The question is at which strain along [001] under uniaxial stress the volume per atom of Si2GeSn (Pmm2) reaches 24.932 Å³, within 0.020 Å³, and PW91 calculations in VASP 6.6.1 are used to find it. Keep in mind that the available settings are limited to 0, +1, +2 and +3 %.

The first run, at +1 %, gives 24.804 Å³. Because stretching a crystal usually gives it more volume, a result that is too low points toward +2 %. Running that setting gives 24.919 Å³. The result is within the tolerance, which ends the search after two runs.